Which of 10 crystals of space group P2/m has an effective hole mass of 1.3 mₑ, within 0.1 mₑ? To find out, the effective hole mass is calculated with PBEsol in the unnamed plane-wave code, one candidate at a time. Each candidate's band gap has been calculated before. The values are as follows.

| candidate | band gap (eV) |
|---|---|
| Si3GeO8 | 3.8 |
| Pb4Te2SeS | 0.4 |
| Sc4Al3InN8 | 0.7 |
| Li2YSbTe4 | 0.8 |
| Li2YSbSe4 | 1.0 |
| Si2GeSnO8 | 2.5 |
| Li2YSbTe2Se2 | 0.6 |
| Mg4TeSe2S | 0.9 |
| TaSbO5 | 0.8 |
| Sc4Al2GaInN8 | 0.8 |

Within crystals of space group P2/m, earlier results link a larger band gap to a larger effective hole mass in most cases. That link steers the choice.

First up is Li2YSbTe2Se2, which gives 0.2 mₑ. The result is too low. Aiming higher, we pick a candidate with a larger band gap, namely Si3GeO8 with 3.8 eV, and obtain 1.2 mₑ. The value lies within the tolerance, which makes this crystal the answer to the search.